We want to find the share of Al replaced by In at which Al2GaAsP2 (Cm) has a band gap of 0.57 eV, to within 0.06 eV, using PBE+D3(BJ) calculations in CP2K. These calculations start from structures previously relaxed with r2SCAN. Calculations are available only at the following settings: 0, 25, 50, 75 and 100 %.

The search opens with a run at 25 %, which gives 1.50 eV. Since the result is too high and one point says nothing about the trend, we add a run at 75 %. It gives 0.68 eV.

That moved in the right direction without reaching the target. A run further on, at 100 %, gives 0.39 eV. No available setting reaches the target of 0.57 eV within the tolerance. The neighbouring settings 75 % and 100 % give results on either side of the target, but both fall outside it. The closest is 75 %, with 0.68 eV. A straight line between the two results would reach the target at about 84 %.